Calculations with PET-MAD-S 1.6 in UPET 0.3.1 are used to find the strain along [110] under uniaxial stress at which InCuSe2 (I-42d) has a volume per atom of 24.680 Å³, to within 0.020 Å³. The choice is limited to 0, +1.5, +3 and +4.5 %, because runs were possible only at these settings.

Starting at 0 % gives a value of 24.590 Å³.

Up to this point the value was too low. It is known that stretching a crystal usually gives it more volume, so the search moved to +1.5 % and obtained 24.694 Å³.

The difference from the target is within the tolerance, and the search was complete after two runs.

If the runs are interpolated, the setting for exactly 24.680 Å³ is about +1.30 %.